The target is an effective electron mass of 0.596 mₑ for MoSe2 (R3m), with a tolerance of 0.007 mₑ. We vary the biaxial strain in the (0001) plane and compute each setting with PBE+D3(BJ) in VASP. The setup permits runs at -1.5, -0.75, 0, +0.75 and +1.5 %. No intermediate or further settings enter the calculation.

We begin with a run at 0 %. It gives 0.554 mₑ. This is too low, and one run does not show which way to go, so we make a second run at +1.5 %. It gives 0.630 mₑ. A linear estimate from the last two runs places the target near +0.83 %. We run at +0.75 %, the closest setting available, and obtain 0.591 mₑ. The result meets the target of 0.596 mₑ within the tolerance, so the search stops here.